Problem: determine the biaxial strain in the (001) plane that gives Al5Co3 (Pm) a density of 4.882 g/cm³ ± 0.010 g/cm³. Method: PET-OMat-S, as run in UPET 0.3.1. Runs can be carried out at -2, -1, 0, +1 and +2 %, and at no other setting.

We begin at 0 %, which yields 5.015 g/cm³. So far the value is too high. It is known that stretching a crystal usually lowers its density. The search therefore moves to +2 %, with the result 4.879 g/cm³. This is within the tolerance, so the search ends.